Target: a density of 5.74 g/cm³ within 0.01 g/cm³ for SnSe2 (CdI2 type). Variable: strain along [0001] under uniaxial stress. Calculations: rev-vdW-DF2, VASP. Given: calculations can be carried out at -1, 0, +1 and +2 % and at no intermediate or further setting.

First result, at 0 %, is 5.83 g/cm³. The value is too high. Given that stretching a crystal usually lowers its density, the appropriate next setting is +1 %. The run with +1 % gives 5.78 g/cm³.

By a straight line through the last two points, the target lies at about +1.8 %. Next run at +2 %, the nearest possible setting, gives 5.74 g/cm³. The result lies within the tolerance around the target 5.74 g/cm³. The search stops after three runs.